Here, 10 crystals of space group P-3m1 that contain oxygen are candidates for a density of 10.358 g/cm³, with a tolerance of 0.080 g/cm³. Their densities are calculated singly with SevenNet-l3i5, run in SevenNet 0.13.0, until one fits. The mean atomic mass is already known for each candidate and is listed in the following table.

| candidate | mean atomic mass (u) |
|---|---|
| Ca3ZrTi2O9 | 30 |
| MgCu2SiO4 | 30 |
| ScAl2InO6 | 31 |
| Ba3Zr2TiO9 | 52 |
| Lu2O3 | 80 |
| AlGaAg2O4 | 47 |
| Sr3ZrTi2O9 | 40 |
| Ba2SrSn3O9 | 57 |
| Ba3ZrTi2O9 | 50 |
| Sr3ZrNb2O9 | 46 |

Previous results for crystals of space group P-3m1 that contain oxygen reveal that the mean atomic mass and the density tend to rise together, those with a higher mean atomic mass mostly having a higher density. This helps to narrow the search.

The first calculation, for Ba3Zr2TiO9, yields 5.966 g/cm³.

With the value below the target, Lu2O3 is chosen for its higher mean atomic mass of 80 u. Its result is 10.393 g/cm³.

This crystal fulfils the requirement, and no further candidates need to be examined.